Search for the biaxial strain in the (0001) plane that brings the volume per atom of CuAgBr2 (P3m1) to 27.035 Å³, within 0.020 Å³, using PET-OMat-S calculations in UPET. Calculations are limited to the settings 0, +0.5, +1 and +1.5 %.

At +1.5 % the result is 27.187 Å³. +0.5 % next, because the value is too high and stretching a crystal usually gives it more volume. Result: 26.899 Å³. A straight line through the last two runs reaches the target at about +0.97 %. Nearest available setting is +1 %, which gives 27.041 Å³. This is close enough to 27.035 Å³, so the search ends here, after three runs.

The runs, tabulated in the order they were performed:

```
strain (%)  volume per atom (Å³)
1.5                       27.187
0.5                       26.899
1                         27.041
```